At which strain along [0001] under uniaxial stress does Si5Ge (P-3m1) attain a maximum zone-centre phonon frequency without LO shift of 521 cm⁻¹, within 1 cm⁻¹? The question was addressed by a series of r2SCAN calculations in GPAW. The runs are restricted to the settings -2, -1, 0, +1 and +2 %.

The first setting tested was +1 %, giving 511 cm⁻¹. As the result lies below the target and the trend is not yet known, a second point was calculated at 0 %, with the result 515 cm⁻¹.

This moved towards the target without reaching it. Continuing in the same direction, -2 % gave 527 cm⁻¹. A straight line through the last two runs reaches the target at about -1.0 %. The nearest available setting, -1 %, gave 521 cm⁻¹. With this result inside the tolerance, the search was concluded after four runs.